# Search over biaxial strain in the (010) plane for a given in-plane stress in Si3GeO8 (P2/m)

For Si3GeO8 (P2/m), the biaxial strain in the (010) plane that gives an in-plane stress of -8.961 GPa, within 0.800 GPa, is sought here with CHGNet 0.3.0 in the chgnet package. The accessible settings are limited to -2, -1, +1 and +2 %, and no intermediate values can be run.

At +2 %, the first run gives 7.391 GPa. At this stage the value is too high. Given that more stretching needs more tensile stress, -1 % is the setting to try next, and it gives -3.914 GPa. From a linear estimate through the last two runs, the target lies near -2.3 %. The run at -2 %, the closest available, gives -8.700 GPa. That result lies within the tolerance, so the search stops here after three runs.

Below, each run described above appears in the sequence in which it was performed.

```json
[
  {"strain (%)": 2, "in-plane stress (GPa)": 7.391},
  {"strain (%)": -1, "in-plane stress (GPa)": -3.914},
  {"strain (%)": -2, "in-plane stress (GPa)": -8.700}
]
```